Finding the shear strain ε_xy that gives SiC (zinc blende) a wanted energy above the undeformed crystal

For SiC (zinc blende) I look for the shear strain ε_xy that brings the energy above the undeformed crystal to 6.6 meV/atom within 0.6 meV/atom. The runs are PBE calculations done in the unnamed plane-wave code. For this question I am restricted to runs at +0.29, +0.57, +0.86, +1.14, +1.43, +1.71 and +2 %.

At +0.57 % the result is 1.0 meV/atom.
Because the energy rises as the crystal is deformed further, a value that is too low tells me which side to search. I choose +1.43 % and obtain 6.4 meV/atom.
With this value inside the tolerance, the search is complete after two runs.